For W3MoS8 (Pmm2), find the biaxial strain in the (010) plane that gives a minimum direct gap of 1.897 eV, to within 0.006 eV. You compute each setting with HSE06@PBE in GPAW. You start from structures that were already relaxed with PBE+D3(BJ). You can run the calculation only at -0.8, 0, +0.8 and +1.6 %.

Run one uses 0 % and returns 1.967 eV.

This lies too high. To learn which way the value moves, a second run at −0.8 % follows, giving 1.899 eV.

That meets the target within the tolerance. The search ends here, after two runs.